This search asks which biaxial strain in the (110) plane gives InSb (zinc blende) a volume per atom of 34.68 Å³, to within 0.07 Å³. Each step is an r2SCAN calculation in VASP. We can compute the crystal only at -1.6, -0.8, 0, +0.8 and +1.6 %.

The first run, at +1.6 %, gives 36.03 Å³. The current value is too high. It is known that stretching a crystal usually gives it more volume, so the search shifts to 0 % and finds 35.26 Å³. The change moved the result toward the target but not all the way. A run at -0.8 % gives 34.88 Å³. The last step went the right way but not far enough, so we move on to -1.6 %. It gives 34.53 Å³. The search ends without a match. Settings -1.6 % and -0.8 % sit next to each other and their results enclose the target of 34.68 Å³, but each falls outside the tolerance. The best available is -1.6 %, giving 34.53 Å³. Interpolating linearly between the two puts the target at roughly -1.26 %.

For reference, the table gathers all of these runs in the order they happened.

\begin{tabular}{lr}
\hline
strain (\%) & volume per atom (Å³) \\
\hline
1.6 & 36.03 \\
0 & 35.26 \\
-0.8 & 34.88 \\
-1.6 & 34.53 \\
\hline
\end{tabular}